Which of 15 crystals that contain indium has a band gap of 3.7 eV, within 0.1 eV? I calculate the band gap with revPBE in GPAW, one candidate at a time. For the structures themselves I relied on a prior relaxation with PBEsol. The following table gives the known mean atomic mass of every candidate.

```
candidate              mean atomic mass (u)
LiInW2O8 (C2/c)                          51
LuGa2InO6 (P-3m1)                        53
ScIn3 (Cu3Au type)                       97
GaIn3Cu4O8 (P-3m1)                       50
AlIn3Cu4O8 (P2/m)                        47
Al2In2Bi3P (Pmm2)                       118
GaInBN3 (Cm)                             40
In2CdSe4 (Aem2)                          94
YScInN3 (I4mm)                           48
Li2InSb (P4/mmm)                         63
Sc2Al4GaInO12 (P1)                       29
InPtSn (half-Heusler)                   143
MnIn2SnTe4 (I-42m)                      114
In4SbAsP2 (P1)                           90
Sc2AlInO6 (P-6m2)                        33
```

To pick candidates, I rely on what earlier results show for crystals that contain indium: those with a higher mean atomic mass mostly have a smaller band gap.

I begin the search with In4SbAsP2 and obtain 0.0 eV.

This is too low, so I take a crystal with a lower mean atomic mass next: Sc2Al4GaInO12, whose mean atomic mass is 29 u. It gives 3.7 eV.

Sc2Al4GaInO12 meets the target with 3.7 eV, after two runs.